Search for the biaxial strain in the (100) plane at which GeSn (F222) reaches a set density

Aim: the biaxial strain in the (100) plane that brings the density of GeSn (F222) to 6.933 g/cm³, within 0.010 g/cm³. Method: PET-MAD-S 1.6 in UPET. The set of settings I can compute is fixed to -3.6, -2.4, -1.2 and 0 %, and no other setting can be checked.

The first run, at 0 %, gives 6.841 g/cm³. So far the value is too low. It is known that stretching a crystal usually lowers its density. I therefore choose -2.4 % as the next setting and obtain 7.000 g/cm³. Drawing a straight line through the last two runs puts the target at roughly -1.4 %. I take -1.2 %, the nearest available, and get 6.927 g/cm³. The result lies within the tolerance. I end the search after three runs.